The question is which of 10 crystals that contain oxygen has a band gap of 2.883 eV, to within 0.100 eV. To answer it, we calculate the band gap candidate by candidate, using BLYP in VASP. Before these calculations, the crystal structures had been relaxed with a different method, r2SCAN. Here is the mean atomic mass of each candidate, which is already known:

| candidate | mean atomic mass (u) |
|---|---|
| MgTaNbO6 (P-42_1m) | 43.8 |
| Ag3SbO4 (R3c) | 63.7 |
| HfTi2WO8 (Cmmm) | 48.8 |
| LaScAl2O6 (R32) | 33.4 |
| SnSiO4 (P2) | 35.1 |
| Ag3AsO4 (R3c) | 57.8 |
| Mg2SnO4 (Imma) | 33.0 |
| KNaNb2O6 (R3m) | 34.4 |
| LaScAl2O6 (I-42m) | 33.4 |
| LiBO2 (P2_1/c) | 12.4 |

Here is a helpful pattern from earlier results: among crystals that contain oxygen, the band gap mostly falls as the mean atomic mass rises. So we let the mean atomic mass guide our choice. First we calculate LiBO2 and get a band gap of 5.830 eV. That is too high, so next we try a crystal with a higher mean atomic mass: SnSiO4, whose mean atomic mass is 35.1 u. It gives 2.316 eV. If we draw a straight line through the last two results, the target falls at a mean atomic mass of about 31.4 u. The closest remaining candidate is Mg2SnO4 (33.0 u), which gives 2.938 eV. This is the one we were after, with the target of 2.883 eV met, and the search ends after three runs.